The task is to pick, from 14 crystals that contain tungsten, a crystal whose density of states near the Fermi level is 0.61 states/eV per atom, within 0.02 states/eV per atom. The density of states near the Fermi level is computed with r2SCAN in VASP, one candidate after another. The table below lists the mean nearest-neighbour distance of each candidate, as known from earlier calculations.

```
candidate,structure,mean nearest-neighbour distance (Å)
TiWCN,R3m,2.1294
TiW3N4,P3m1,1.9579
NaWO3,cubic perovskite,2.1040
TaW6,Fmmm,2.7411
ZrHfW2N4,I-4m2,2.1919
WMo2,C2/m,2.7347
TlW2BiO6,Pmm2,2.1112
HfWC2,P-6m2,2.1442
Ti2W5,C2/m,2.7116
HfW,P4/mmm,2.8167
Ta3WC4,Pm-3m,2.2210
NbW4,I4/mmm,2.7509
ZrWN,Cm,2.1276
AlW2C,R-3m,2.3112
```

Earlier results show that, for crystals that contain tungsten, those with a larger mean nearest-neighbour distance mostly have a higher density of states near the Fermi level. The choice of candidates follows this.

The first candidate, Ta3WC4, gives 0.34 states/eV per atom.

Too low, so the next choice is Ti2W5, whose mean nearest-neighbour distance is larger at 2.7116 Å. The result is 0.78 states/eV per atom.

Too high, so the next choice is AlW2C, whose mean nearest-neighbour distance is smaller at 2.3112 Å. The result is 0.61 states/eV per atom.

That is within tolerance, so this crystal is the answer to the search.